We looked for a crystal with a band gap of 6.40 eV, give or take 0.20 eV, among 11 crystals that contain nitrogen. Candidates were calculated one by one with DD-PBE0 in VASP. The crystal structures were relaxed with r2SCAN before these calculations.

The table below gives the known mean atomic mass of each candidate.

```
candidate  structure  mean atomic mass (u)
HfTiN2O         I4mm                    54
KN3             R-3m                    20
MgGeN2         I-42d                    31
LiN3            C2/m                    12
NaN3            C2/m                    16
GaAlN2        Pmn2_1                    31
Ba2AuN           R3m                   121
BeGeN2         I-42d                    27
Al4GaN5          I-4                    25
ZrHfN2O         I4mm                    63
Ca2AuN           R3m                    73
```

Among crystals that contain nitrogen, a higher mean atomic mass has mostly gone with a smaller band gap in earlier results, and the search uses that as a guide.

Starting with Ca2AuN, we get 1.05 eV. Since that is too low, we pick LiN3, whose mean atomic mass is lower at 12 u. Its result is 6.45 eV. So this is the crystal we were looking for.